Among 11 crystals that contain aluminium, we look for a bulk modulus of 51.89 GPa, allowing 5.00 GPa. Candidates are calculated one after another with PET-OMAD-S in UPET.

For each candidate, the formation energy is already known from earlier calculations:

| candidate | structure | formation energy (eV/atom) |
|---|---|---|
| Al2Cu | antifluorite | -0.176 |
| YScAl2N4 | P2/m | -1.517 |
| AlGa2InS6 | R3 | -0.690 |
| Ti4AlInN2 | P-6m2 | -1.271 |
| LiAlTe2 | I-42d | -0.663 |
| Al2Ga2Sb3As | Fmm2 | -0.170 |
| Ti2AlCu | Pmmm | -0.226 |
| AlCuAgPt | P4/mmm | -0.399 |
| Y2Sc6AlInN10 | P1 | -1.679 |
| Al2AsP | I-42d | -0.499 |
| Al2Ga5Bi3As4 | R3m | -0.103 |

For crystals that contain aluminium, earlier results suggest that the bulk modulus is mostly lower where the formation energy is higher, and the search follows this trend.

Starting with YScAl2N4, we obtain a bulk modulus of 197.20 GPa. The result is above the target. Next is Al2Ga5Bi3As4, with a higher formation energy of -0.103 eV/atom, giving 49.60 GPa. This crystal fits the search, and no further candidates need to be checked.